## Strain along [11-20] under uniaxial stress as a control parameter for the uniaxial stress of AlGaIn2O6 (P-6m2)

Calculations at the LDA level with the unnamed plane-wave code were used to find the strain along [11-20] under uniaxial stress for which the uniaxial stress of AlGaIn2O6 (P-6m2) equals −6.273 GPa to within 0.600 GPa. No runs are possible at settings other than -3, -1.5, +1.5 and +3 %.

A value of −3.138 GPa resulted from the initial run at −1.5 %.

The value obtained so far was too high. Since more stretching needs more tensile stress, the search moved to −3 %, which gave −6.518 GPa. This is within the tolerance, and the search was therefore ended.